# Target strain normal to the plane of Sb2Te2Se (R-3m): scan in biaxial strain in the (0001) plane

For Sb2Te2Se (R-3m), the biaxial strain in the (0001) plane is varied until the strain normal to the plane is within 0.20 % of 1.65 %. All runs use PBE+D3(BJ) in VASP 6.6.1. The data set contains runs at -1.6, -0.8, +0.8 and +1.6 % and at no other settings.

The search starts at +1.6 %, which gives −1.76 %. Value so far: too low. Physically, a crystal that is stretched in a plane usually gets thinner across it. The search therefore moves to +0.8 %, with the result −0.90 %. From the last two points, a straight line predicts the target at about −1.57 %. Running at −1.6 %, the nearest available value, gives 1.70 %. This is within the tolerance, and the search ends.